Calculations with PBE in VASP serve to establish the biaxial strain in the (001) plane at which PtIrSiGe (Pm) attains a density of 12.820 g/cm³, within 0.020 g/cm³. The available runs are restricted to the settings 0, +1.2, +2.4 and +3.6 %.

Starting at 0 %, the calculation returns 12.964 g/cm³. The last value was too high. Because stretching a crystal usually lowers its density, the search continued at +2.4 %, where the value is 12.655 g/cm³. Drawing a straight line through the two most recent results gives about +1.1 % for the target. The run at +1.2 %, the nearest available setting, gives 12.807 g/cm³. This meets the target within the tolerance, and the search is concluded.